### Which pressure gives the target lattice parameter c in NiRuSi4 (R-3m)

At which pressure does the lattice parameter c of NiRuSi4 (R-3m) reach 19.388 Å, to within 0.020 Å? Calculations with PBEsol in GPAW 26.7.0 answer this. No setting other than 0, 3, 6 and 12 GPa can be run.

Starting at 0 GPa, the value comes out at 19.422 Å. So far the result is too high. It is known that pressure usually shortens the lattice parameters. The search therefore moves to 3 GPa, which gives 19.340 Å. No available setting reaches 19.388 Å within the tolerance. The target sits between the neighbouring settings 0 GPa and 3 GPa, and a straight line between their results meets it at about 1.2 GPa. The nearer of the two is 0 GPa, which gives 19.422 Å.